## Setting strain along [0001] under uniaxial stress so that Au (P6_3/mmc) has the wanted Fermi velocity

We look for the strain along [0001] under uniaxial stress that brings the Fermi velocity of Au (P6_3/mmc) to 13.045 ×10⁵ m/s, within 0.004 ×10⁵ m/s, calculating each setting with PW91 in FLEUR MaX-R8.1. Structural relaxation was done beforehand, with PBEsol. Only the settings -1.5, -0.75, 0, +0.75 and +1.5 % are available, so the search is limited to these values.

First setting: +0.75 %. Result: 13.081 ×10⁵ m/s.

That is too high. One run does not show which way to go, so a second run follows at 0 %. It gives 13.063 ×10⁵ m/s.

From the last two runs, a linear estimate points to -0.75 %. Rounding to the nearest available setting, we run at -0.75 % and obtain 13.044 ×10⁵ m/s.

That result is close enough to the target of 13.045 ×10⁵ m/s, and we stop after three runs.